Which of 14 films that contain oxygen has an electron affinity of 5.07 eV, within 0.20 eV? The electron affinity is calculated for one candidate at a time with optB88-vdW in CP2K 2026.2.

Earlier calculations provide the band gap for every candidate, as shown below.

```
candidate	crystal structure	film	band gap (eV)
Y2ScAlO6(11-20)	–	8 Å, O at the surface	3.65
Y6Sc3Al3S4O14(11-20)	–	8 Å, S at the surface	2.96
Ge5S2O8(001)	–	9 Å, S at the surface	1.45
Li2O(010)	Pnma	6.2 Å	2.36
GeO2(0001)	P3_221	5.7 Å	2.01
Ge5Se2O8(001)	–	9 Å, Se at the surface	1.12
TiO2(100)	I4_1/amd	7.6 Å	2.30
ZnWO4(001)	P2/c	9.9 Å	3.23
LiNbO3(0001)	R-3	9.5 Å	3.93
Hf3Sn3Se4O8(010)	–	7 Å, Se at the surface	0.39
ZrTiO4(001)	P2_12_12	11.4 Å	2.46
LaCO(010)	C2/m	5.9 Å	2.81
Ta2O5(110)	Cmmm	7.4 Å	2.81
Y6Sc3Al3Se4O14(11-20)	–	8 Å, Se at the surface	2.35
```

Earlier results for films that contain oxygen show that those with a larger band gap mostly have a smaller electron affinity, which guides the choice of candidates. Calculation begins with Li2O(010), whose electron affinity is 1.61 eV. Too low, so the search turns to a smaller band gap, choosing Hf3Sn3Se4O8(010) (0.39 eV), which gives 5.51 eV. To lower the result, Ge5Se2O8(001), with a larger band gap of 1.12 eV, is calculated next: 5.33 eV. A straight line through the last two results puts the target at a band gap of about 2.17 eV. Of those left, TiO2(100) comes nearest (2.30 eV) and gives 5.20 eV. It is thus the crystal sought, found after four runs.